# Searching among crystals of space group P-6m2 for a given minimum optical phonon frequency

Among 10 crystals of space group P-6m2, which reaches a minimum optical phonon frequency of 93.60 cm⁻¹ to within 3.00 cm⁻¹? Unnamed-code calculations with r2SCAN, one candidate at a time, will tell.

The candidates and their bulk moduli, as obtained in earlier calculations:

```
candidate  bulk modulus (GPa)
Nb2VCN2                310.45
ScGaIn2O6              182.49
ZrHf3N4                272.32
Mo2AsN                 256.39
Ta2AsP                 197.26
Ni3Cu3Sn2              155.73
TiNbCo6                246.81
NbCo6Mo                276.75
Sc2InCuO4              138.35
TaCo6W                 291.89
```

The bulk modulus serves as a guide here, since earlier results for crystals of space group P-6m2 show that a higher bulk modulus mostly comes with a higher minimum optical phonon frequency. The calculation for TaCo6W, the first candidate, yields 107.43 cm⁻¹. Above the target. Next is ZrHf3N4, whose bulk modulus is lower at 272.32 GPa, with a result of 92.27 cm⁻¹. That is the crystal sought. Search complete after two runs.